Which of these 11 crystals of space group Pm-3m has a linear thermal expansion coefficient at 300 K of 42.31 ×10⁻⁶/K, within 1.00 ×10⁻⁶/K? The linear thermal expansion coefficient at 300 K is calculated with PBEsol in Quantum ESPRESSO, one candidate at a time. From earlier calculations, the candidates have the following values of bulk modulus:

```
candidate,bulk modulus (GPa)
Sc3InO,109
Zr4PN3,216
Na4HF3,42
Sr3CaSe4,47
KNa3Cl4,23
MgNi3C,194
TiAl3N4,266
Sc3AlO,111
Sc3HfN4,236
Na4ICl3,22
Sc3GaO,115
```

The choice is guided by earlier results for crystals of space group Pm-3m, where the linear thermal expansion coefficient at 300 K is mostly smaller when the bulk modulus is higher.

First up is TiAl3N4. Its linear thermal expansion coefficient at 300 K comes out at 7.31 ×10⁻⁶/K. Too low. We move to a lower bulk modulus and try Sr3CaSe4 (47 GPa), which gives 14.94 ×10⁻⁶/K. The result is below the target, so the next candidate should have a lower bulk modulus. Na4ICl3, with 22 GPa, comes out at 50.49 ×10⁻⁶/K. From the last two results, a straight line suggests a bulk modulus of roughly 28 GPa. We try KNa3Cl4 (23 GPa), the nearest remaining, and get 42.35 ×10⁻⁶/K. That fits, so the search stops with this crystal.